Screening crystals of space group C2/m for a target density

Which of 11 crystals of space group C2/m has a density of 8.9 g/cm³, within 0.2 g/cm³? I calculate the density candidate by candidate with PBEsol in the unnamed plane-wave code.

I use the known mean atomic mass of each candidate, given in this table:

```json
[
  {"candidate": "Y2ScAlO6", "mean atomic mass (u)": 34.57},
  {"candidate": "In2O3", "mean atomic mass (u)": 55.53},
  {"candidate": "Pb2TeSe", "mean atomic mass (u)": 155.24},
  {"candidate": "Pd3Sn4", "mean atomic mass (u)": 113.44},
  {"candidate": "Mg2C3", "mean atomic mass (u)": 16.93},
  {"candidate": "Pb2SO5", "mean atomic mass (u)": 65.81},
  {"candidate": "ScAlGa2O6", "mean atomic mass (u)": 30.74},
  {"candidate": "Ga2O3", "mean atomic mass (u)": 37.49},
  {"candidate": "Ge", "mean atomic mass (u)": 72.63},
  {"candidate": "Hf2Ta3", "mean atomic mass (u)": 179.97},
  {"candidate": "Ni3Sn4", "mean atomic mass (u)": 92.99}
]
```

For crystals of space group C2/m, earlier results show the mean atomic mass and the density mostly rising together: a higher mean atomic mass, a higher density. I choose the candidates with this in mind.

For the first candidate, Hf2Ta3, the result is 15.7 g/cm³.

With the result above the target, I go to a lower mean atomic mass and calculate Ge (72.63 u). It gives 5.1 g/cm³.

The linear estimate points to a mean atomic mass of about 111.11 u. I take Pd3Sn4, whose mean atomic mass of 113.44 u is nearest among the remaining ones, and get 9.3 g/cm³.

I estimate with a straight line through the last two results that the target lies at a mean atomic mass of about 109.55 u. The nearest remaining candidate, Ni3Sn4 (92.99 u), gives 8.8 g/cm³.

This crystal is the one I was looking for, so the search ends here.